## Searching crystals of three elements for a target maximum zone-centre phonon frequency without LO shift

Our task is to find, among 9 crystals of three elements, a crystal with a maximum zone-centre phonon frequency without LO shift of 218.67 cm⁻¹, within 20.00 cm⁻¹. Each candidate gets its own PET-OMAD-S calculation in UPET.

The table gives the mean atomic mass of each candidate, which we know from the start:

\begin{tabular}{lrr}
\hline
candidate & structure & mean atomic mass (u) \\
\hline
BaZrO3 & cubic perovskite & 55 \\
HfTa4C5 & C2/m & 96 \\
Ca2MgPd2 & Immm & 63 \\
GaInO3 & R3c & 47 \\
Ru3WO8 & C2/m & 51 \\
Au3AsS4 & I-42m & 99 \\
Hf4AlN3 & P6\_3/mmc & 98 \\
BaMg2Sb2 & P-3m1 & 86 \\
Ta3Nb3Pb2 & R32 & 154 \\
\hline
\end{tabular}

Earlier results for crystals of three elements show that those with a higher mean atomic mass mostly have a lower maximum zone-centre phonon frequency without LO shift. We use that to pick which candidate to try.

1. We begin with GaInO3 and get 626.09 cm⁻¹.
2. That lands too high. We choose Au3AsS4, which has a higher mean atomic mass of 99 u, and get 268.99 cm⁻¹.
3. Too high. We move to a higher mean atomic mass and take Ta3Nb3Pb2, whose mean atomic mass is 154 u. It gives 209.80 cm⁻¹.

This crystal meets 218.67 cm⁻¹, and we need to look no further.